The aim is to find which of 10 crystals of two elements has a Debye temperature of 271 K, within 20 K. The Debye temperature is calculated with r2SCAN+D3(BJ)-ATM in the unnamed plane-wave code, one candidate at a time. Each candidate's mean atomic mass, which is already available, is given in the table below.

```
candidate    structure  mean atomic mass (u)
SiSn         NiAs type                  73.4
SiSn         rock salt                  73.4
Al2O3             R-3c                  20.4
RuSe2             Pa-3                  86.3
GeO2            rutile                  34.9
SiSn          wurtzite                  73.4
ZrC          rock salt                  51.6
InAs       zinc blende                  94.9
InP        zinc blende                  72.9
InSb       zinc blende                 118.3
```

The search is guided by a trend seen in earlier results for crystals of two elements, where a higher mean atomic mass mostly comes with a lower Debye temperature. For InP, the first candidate, the result is 304 K. The result lies above the target, so the next choice is SiSn (NiAs type), with a higher mean atomic mass of 73.4 u. This gives 269 K. The result falls within the tolerance, so this crystal is the one sought, found after two runs.